Which of these 10 crystals of space group Fm-3m has a density of 7.821 g/cm³, give or take 0.500 g/cm³? One candidate at a time, SCAN+rVV10 calculations in VASP 6.6.1 answer that.

The table lists the known mean atomic mass for each candidate.

```
candidate  mean atomic mass (u)
Ta3Nb                     158.9
Ba2YSbO6                   58.1
AlCu3                      54.4
SiF3                       21.3
ScTaSn2O6                  55.9
HfVF6                      42.9
Ta3Mo                     159.7
SnF3                       43.9
Ta3Ru                     161.0
Zn6Mo                      69.7
```

Among crystals of space group Fm-3m, a higher mean atomic mass mostly goes with a higher density, at least in earlier results. That is a useful guide here.

1. A first run on SiF3 yields 2.453 g/cm³.
2. Too low. Moving to a higher mean atomic mass, the next candidate is Zn6Mo at 69.7 u, giving 7.486 g/cm³.

Close enough: this is the crystal that was wanted.